Using PBEsol in Quantum ESPRESSO, we look for the strain along [010] under uniaxial stress that brings the band gap of Al3SbAs2 (Imm2) to 0.87 eV, within 0.01 eV. Runs are available at -1, 0, +1 and +2 % and at no other setting, so the answer must be one of these.

A first calculation at 0 % gives 0.97 eV.
The value lies above the target. A single run gives no direction, so we add a second run at +2 %, which gives 0.87 eV.
This is within the tolerance, so the search stops here.